Finding the strain along [100] under uniaxial stress that gives PdPt3Si4 (Pm) the wanted mean nearest-neighbour distance

The question was at which strain along [100] under uniaxial stress the mean nearest-neighbour distance of PdPt3Si4 (Pm) reached 2.433 Å, within 0.001 Å. I answered it with calculations using PBE in VASP. Only the settings -2, -1, 0, +1 and +2 % were available for runs, so I could not check anything in between.

I started at 0 %, which gave 2.442 Å. The result so far was too high, and stretching a crystal usually moves its atoms apart. That pointed to -2 % as the next setting, which gave 2.433 Å. So the answer was -2 %, where the value came out at 2.433 Å. In total the search needed two runs.